Among 14 crystals that contain hydrogen, we look for one whose band gap comes to 2.55 eV, allowing 0.10 eV either way. We calculate the band gap with HSE06 in Quantum ESPRESSO 7.5, one crystal at a time. The crystal structures used here were relaxed beforehand with a different method, PBEsol.

To guide the search, we can use the mean atomic mass, which is known for all candidates. Here it is:

| candidate | mean atomic mass (u) |
|---|---|
| NaHS (Pmc2_1) | 19 |
| Mg2RuH6 (Fm-3m) | 17 |
| K3NaH4S4 (P1) | 23 |
| BaH2 (Pnma) | 46 |
| Sr2H2BrCl (P4mm) | 49 |
| Sr2HN (P-3m1) | 48 |
| Li2PtH4 (I4/mmm) | 30 |
| BaSr5H3N3 (P31m) | 52 |
| Ba2HN (P-3m1) | 72 |
| NaLiH2 (P4/mmm) | 8 |
| CaH2 (Pnma) | 14 |
| CaCdB4H16 (Cmm2) | 10 |
| BaCaFeH6 (F-43m) | 27 |
| Ba4Sr2H3N3 (C2/m) | 64 |

Let us use what is already known about crystals that contain hydrogen. For these crystals, earlier results show that a higher mean atomic mass mostly comes with a smaller band gap, and this helps us decide which candidate to try. Our first choice is Li2PtH4, and the calculation gives 2.84 eV. The result is above the target. Moving to a higher mean atomic mass leads to Sr2HN, whose mean atomic mass is 48 u. The calculation gives 2.56 eV. This matches the target of 2.55 eV, so this crystal is the one we were looking for. The search took two runs.